The aim is to find the biaxial strain in the (010) plane that brings the density of PtMo (Pmma) to 15.909 g/cm³, within a tolerance of 0.030 g/cm³. The calculations are carried out with PBEsol in GPAW 26.7.0. No settings other than 0, +0.75, +1.5 and +2.25 % could be computed in this series.

The series began at 0 %, with a result of 16.250 g/cm³. The present result is too high, and because stretching a crystal usually lowers its density, the appropriate side of the range is clear. The next run, at +0.75 %, returned 16.077 g/cm³. A straight line through the last two runs reaches the target at about +1.48 %. The nearest available setting, +1.5 %, gave 15.901 g/cm³. This result falls within the accepted tolerance around the target of 15.909 g/cm³. No further setting was tested.